Target for this search: a surface energy of 0.89 J/m², within 0.04 J/m², among 12 films with (010) faces that contain tin. The candidates are calculated one by one with PBEsol in the unnamed code. From previous calculations, the following values of the mean nearest-neighbour distance are known for the candidates.

```
candidate           crystal structure    film  mean nearest-neighbour distance (Å)
AuSn2Sb2(010)                    Aea2  19.7 Å                               2.7689
Ag2SnTe2Se(010)                Cmc2_1  13.4 Å                               2.6391
PdSnS(010)                     Pca2_1  18.3 Å                               2.4491
Si4Ge3SnC2(010)                    Cm   7.3 Å                               2.0283
Ge3Sn3Te3SeS2(010)                 Cm   6.2 Å                               2.5719
Ge4Sn2Te3Se3(010)                  Cm  12.5 Å                               2.6889
Cu3AuSn4(010)                    C2/m   4.2 Å                               2.5501
GeSn4Te2S3(010)                   R3m   6.2 Å                               2.6158
Ge3SnTe2Se2(010)                   Cm   4.1 Å                               2.6353
Ni3Sn3Bi(010)                      Cm  10.2 Å                               2.5633
Ni3Ag2Sn2(010)                     Cm   8.0 Å                               2.4899
NiSn(010)                        Pnma   9.5 Å                               2.5243
```

Earlier results for films with (010) faces that contain tin show that those with a larger mean nearest-neighbour distance mostly have a lower surface energy. This trend guides the choice of candidates here.

Starting with Ni3Ag2Sn2(010), the result was 1.22 J/m². The value lies above the target. The next calculation was for GeSn4Te2S3(010), which has a larger mean nearest-neighbour distance (2.6158 Å), and the result was 0.40 J/m². The straight line through the two latest results met the target at a mean nearest-neighbour distance of about 2.5406 Å, and Cu3AuSn4(010), at 2.5501 Å, was the nearest candidate left. It gave 0.88 J/m². This identifies the crystal in question, and no further candidates were examined.